Among 10 crystals of four elements, which one has a formation energy of -2.840 eV/atom, within 0.100 eV/atom? To answer this, we calculate the formation energy with PBEsol in CP2K, one candidate after another.

Each candidate's volume per atom is available from earlier calculations. These values appear in the table that follows.

```
candidate,structure,volume per atom (Å³)
Hf2TiGeO8,P2/m,11.187
NaLaTi2Se6,Amm2,24.694
CoIrRuSi6,I4mm,14.264
ScCuW2O8,C2/c,11.215
SrCaZr2O6,P4/mmm,14.138
Al3Ga2InP6,Cm,21.382
Si2Ge3SnN8,C2,11.530
MgTaNbO6,P4_2nm,11.484
Ba4SiGe3O12,P1,17.089
GaIn6SbAs6,R3m,28.916
```

Earlier results suggest a rule that holds for crystals of four elements. Where the volume per atom is larger, the formation energy is mostly higher as well. We follow this rule in choosing candidates. First, CoIrRuSi6 is calculated. Its formation energy is -0.429 eV/atom. The result lies above the target. We therefore turn to a crystal with a smaller volume per atom: Hf2TiGeO8, at 11.187 Å³. Its value is -2.989 eV/atom. Drawing a straight line through the last two points, we expect the target at a volume per atom of roughly 11.366 Å³. We take MgTaNbO6 (11.484 Å³), the nearest remaining. The result is -2.856 eV/atom. With this result the target is met. The search ends here.